For CdS (wurtzite), the lattice parameter c depends on share of Cd replaced by Ti. The aim is a value of 6.7012 Å, within 0.0030 Å. The calculations are done with r2SCAN in the unnamed plane-wave code. The settings at which a calculation may be performed are restricted to 0, 5.56, 12.5 and 25 %.

The first result is 6.7407 Å. It comes from the run at 12.5 %. The value is too high. With one run, the direction is open. A second run at 5.56 % yields 6.7617 Å. The last two runs give a straight line. That line hits the target at roughly 25.6 %. So the next run is at 25 %. It yields 6.7016 Å. The target is met within the tolerance. That ends the search after three runs.

The table shows each run in turn. The first row is the first run made.

```
share replaced (%)   c (Å)
12.5                6.7407
5.56                6.7617
25                  6.7016
```